The aim was to find the biaxial strain in the (001) plane at which the density of ZrAl3 (I4/mmm) reached 3.823 g/cm³, within 0.010 g/cm³. This was answered with PBE calculations in VASP 6.6.1. The set of settings was fixed in advance at 0, +1.5, +3 and +4.5 %, so runs could be made at these values only.

The first run, at 0 %, gave 4.091 g/cm³. So far the value had been too high. It is known that stretching a crystal usually lowers its density. On that basis +3 % was chosen next, and it gave 3.909 g/cm³.

The last two runs, joined by a straight line, met the target near +4.4 %. The next run used +4.5 %, as near as was available, and gave 3.825 g/cm³. That met the target of 3.823 g/cm³ within the tolerance, so the search stopped.